The task: find the strain along [0001] under uniaxial stress that gives Li2TaNbO6 (R-3) a minimum direct gap of 2.872 eV, within 0.004 eV. We calculate with LDA in SIESTA 5.4.2. Before these calculations we relax all structures with PBEsol. The runs exist for -3.6, -2.4, -1.2 and 0 %, and for no other settings.

Run one uses -3.6 % and yields 2.798 eV. With the first run placed at the extreme end of the range and its result too low, the search could only move in one direction. -1.2 % was therefore tried next, giving 2.880 eV. Between -3.6 % and -1.2 % the value crosses the target. At -2.4 %, inside this range, we find 2.861 eV. The target of 2.872 eV sits between the results of -2.4 % and -1.2 %, two adjacent settings. Neither is close enough. So the search stops here. The nearer one is -1.2 %, which gives 2.880 eV. A straight line between them meets the target at about -1.7 %.